The task is to find a longitudinal speed of sound of 5.366 km/s, within 0.100 km/s, among 13 crystals that contain oxygen. Candidates are calculated one at a time using PET-OMat-S in UPET.

The known mean atomic mass of all candidates is listed in the following table.

| candidate | structure | mean atomic mass (u) |
|---|---|---|
| Zn2CdNiO4 | Amm2 | 45.7 |
| ZnNiC2O6 | R-3 | 24.4 |
| TaNbAl2O8 | Cm | 38.0 |
| BaHfMn2O6 | R3 | 52.2 |
| Cu2PbO3 | Cmmm | 63.7 |
| ZnO | wurtzite | 40.7 |
| MgMnPtO4 | Imma | 48.3 |
| SbO | Pm-3m | 68.9 |
| CuO | wurtzite | 39.8 |
| LiAlC2O6 | R-3 | 15.4 |
| Hf3NbO8 | P2/m | 63.0 |
| LaZnFeO4 | R3m | 46.3 |
| MoO3 | ReO3 type | 36.0 |

Candidates are chosen using a trend seen in earlier results for crystals that contain oxygen. Those with a higher mean atomic mass mostly show a lower longitudinal speed of sound.

1. Starting with ZnO, we obtain 5.778 km/s.
2. This is too high, so the next candidate has a higher mean atomic mass: LaZnFeO4, with 46.3 u. It gives 5.790 km/s.
3. With LaZnFeO4, the result moved away from the target despite its mean atomic mass. The mean atomic mass is therefore not all that counts, and we continue. To bring the value down, the next candidate has a higher mean atomic mass. This is BaHfMn2O6 at 52.2 u, giving 5.218 km/s.
4. A straight line through the last two results puts the target at a mean atomic mass of about 50.7 u. Of the remaining candidates, MgMnPtO4 comes nearest (48.3 u), and it gives 5.329 km/s.

This crystal falls within the tolerance and is therefore the match. The search took four runs.